Which of 8 crystals that contain titanium has a formation energy of -1.5867 eV/atom, within 0.0500 eV/atom? We answer this by calculating candidates one by one with PET-MAD-S 1.6 in UPET 0.3.1. For each candidate the volume per atom is already known from earlier calculations. These values are collected below.

| candidate | volume per atom (Å³) |
|---|---|
| TiTa2Nb2Ru5 (P4/mmm) | 15.61 |
| TiNb4C2N3 (R-3m) | 10.83 |
| Ti3Ir (Pm-3n) | 15.65 |
| TiTaNb2C4 (P2/m) | 10.95 |
| TiTaAlRu (P4mm) | 15.65 |
| ZrTi4N5 (I4/mmm) | 10.16 |
| Ti6AlInC2 (Fm-3m) | 14.80 |
| TiGaAgPd (F-43m) | 15.58 |

The choice is guided by a trend seen in earlier results for crystals that contain titanium: a larger volume per atom mostly comes with a higher formation energy.

We begin with TiTaAlRu, which gives -0.3716 eV/atom. The result is too high. Following the rule of thumb, we pick ZrTi4N5, which has a smaller volume per atom of 10.16 Å³, and obtain -1.9433 eV/atom. Following a straight line through the previous two results leads to a volume per atom of about 11.41 Å³, so the next candidate is TiTaNb2C4, at 10.95 Å³. It gives -0.8174 eV/atom. A straight line through the last two results puts the target at a volume per atom of about 10.41 Å³. Of the remaining candidates, TiNb4C2N3 comes nearest with 10.83 Å³, and it gives -1.0556 eV/atom. Here the search comes to an end without success. According to the guiding rule and the values computed so far, the wanted crystal should have a volume per atom from 10.16 Å³ to 10.83 Å³, but no untried candidate lies in that range. The nearest result was that of ZrTi4N5, -1.9433 eV/atom.